### Data on Ti (P6/mmm): volume per atom versus pressure

The search described below seeks the pressure at which Ti (P6/mmm) has a volume per atom of 17.1 Å³, within 0.1 Å³, with every run done with PBE in VASP. Runs are available at 0, 3, 6 and 12 GPa and at no other settings, which means the setting in question can only be one of these.

The search begins at 3 GPa, where the result is 16.6 Å³. It is known that pressure lowers the volume per atom. With the current value too low, this pointed the search toward 0 GPa, and the run there gave 17.1 Å³. Since the value is within the tolerance, the search ends at this run, having used two runs in total.